**Density of GaAlSb2 (P-4m2) as a function of pressure**

For GaAlSb2 (P-4m2), the pressure that gives a density of 5.223 g/cm³ within 0.020 g/cm³ is determined with PBEsol, using CP2K. No settings other than 0, 2, 4 and 6 GPa can be used for runs.

The first run, at 2 GPa, gives 4.934 g/cm³. The value obtained so far is too low. Since pressure raises the density, 4 GPa was run next, and 5.091 g/cm³ was obtained. The last two runs, joined by a straight line, point to about 5.7 GPa. The nearest setting that can be used is 6 GPa, where 5.234 g/cm³ is found. This lies within the tolerance of the target, and the search is stopped here.